Among 11 crystals that contain silicon, we search for one with an effective hole mass of 0.30 mₑ, within 0.07 mₑ, calculating each candidate in turn with RPBE in SIESTA. Before these calculations, PBE relaxes the crystal structures. Each candidate's band gap comes from earlier calculations and appears in the table below.

```
candidate	band gap (eV)
YTaSi2O8 (I-4)	3.33
Si3Ge3N8 (R-3m)	2.56
LaTaSi2O8 (I-4)	3.04
Si3N4 (P31c)	4.65
MgSiO3 (R3c)	5.01
Si7Ge3 (R3m)	0.66
ZnSiN2 (P3m1)	0.70
Zr2HfSiO8 (Pmm2)	1.56
ScNbSi2O8 (I-4m2)	2.79
Si3Ge (Cm)	0.41
Si7Ge3 (Cm)	0.53
```

In earlier results for crystals that contain silicon, candidates whose band gap is larger mostly have an effective hole mass that is larger. This guides which one the search tries.

For Si3Ge3N8, the first candidate, the calculation returns 0.82 mₑ. That is too high, so we pick a crystal with a smaller band gap: Zr2HfSiO8, with 1.56 eV. It gives 1.40 mₑ. Zr2HfSiO8 goes the wrong way, which shows that the band gap alone does not decide the outcome. We carry on. To bring the value down, we try Si3Ge, with a band gap of 0.41 eV, which is smaller. It returns 0.26 mₑ. That matches the target of 0.30 mₑ, and the search ends after three runs.